Screening of crystals of space group Pmm2 for a target maximum zone-centre phonon frequency without LO shift

The task is to find, among 15 crystals of space group Pmm2, one whose maximum zone-centre phonon frequency without LO shift equals 761.8 cm⁻¹ within 20.0 cm⁻¹. Each candidate is calculated in turn with the unnamed code at the PBEsol level.

Earlier calculations have given the bulk modulus for every candidate. These values are collected below.

| candidate | bulk modulus (GPa) |
|---|---|
| Al6Sb5P | 58 |
| Ti2VWSi4 | 174 |
| SrZrTiPbO6 | 126 |
| Mg3Cd3SeS5 | 79 |
| Ga6Sb5P | 54 |
| InBAsP | 90 |
| CdHgSeS | 56 |
| VW2MoC4 | 367 |
| WMoSiGe | 213 |
| In6Sb5P | 46 |
| GaIn5BiP5 | 61 |
| Ta2NbVN4 | 348 |
| In6Sb3AsP2 | 51 |
| ZrHfTi2N4 | 276 |
| HfTi2WSi4 | 158 |

For crystals of space group Pmm2, a higher maximum zone-centre phonon frequency without LO shift has mostly been found together with a higher bulk modulus in earlier results, and candidates are chosen on this basis.

1. The first crystal calculated is InBAsP, with a maximum zone-centre phonon frequency without LO shift of 600.4 cm⁻¹.
2. Too low a value calls for a higher bulk modulus, and Ti2VWSi4, with 174 GPa, is calculated next, yielding 434.6 cm⁻¹.
3. The result for Ti2VWSi4 moved away from the target, contrary to the rule of thumb, so the bulk modulus is evidently not the only factor. The search is continued. Since the result is too low, a higher bulk modulus is required. The candidate VW2MoC4 (367 GPa) gives 758.6 cm⁻¹.

The crystal looked for is thus identified, its result matching the target of 761.8 cm⁻¹.